## Selection from films that contain indium on the basis of electron affinity

The task is to find which of 10 films that contain indium has an electron affinity of 4.470 eV, to within 0.060 eV. The electron affinity is calculated for one candidate at a time with PBEsol in VASP 6.6.1.

Previous calculations provide the band gap for each candidate, as follows.

```
candidate,crystal structure,film,band gap (eV)
In2B2AsP3(11-20),–,"7 Å, As at the surface",0.5
AlInAsP(11-20),R3m,8.1 Å,1.3
InAs(110),zinc blende,19.4 Å,0.3
Ga2In3Sb5(100),C2,10.1 Å,0.8
Al3In2P5(11-20),R3m,4.0 Å,2.0
LiInSe2(010),Pna2_1,12.6 Å,1.8
In5SbP4(11-20),R3m,4.2 Å,1.6
Al2GaIn3As3P3(010),Cm,6.1 Å,0.4
Sc5InN6(100),C2/m,6.8 Å,0.7
ScInN2(100),C2/m,13.7 Å,1.5
```

Past results for films that contain indium suggest that a larger band gap mostly means a smaller electron affinity, and this is used to guide the search.

The first candidate is Sc5InN6(100), with an electron affinity of 3.059 eV. The value falls short of the target. We therefore moved to InAs(110), whose band gap is smaller at 0.3 eV, and obtained 4.504 eV. This crystal fits the target, and the search stops here.